For K4CdP2 (R-3m) I looked for the strain along [11-20] under uniaxial stress that gives a uniaxial stress of 0.22 GPa, accepting a deviation of up to 0.04 GPa. The calculations were done with PBEsol in the unnamed plane-wave code. My runs are limited to -1.6, -0.8, +0.8 and +1.6 %.

Starting point: -0.8 %, with a result of -0.21 GPa.

It is known that more stretching needs more tensile stress. The value I have is too low, so I stepped to +0.8 % on the appropriate side and obtained 0.20 GPa.

That is within tolerance, so I stopped there.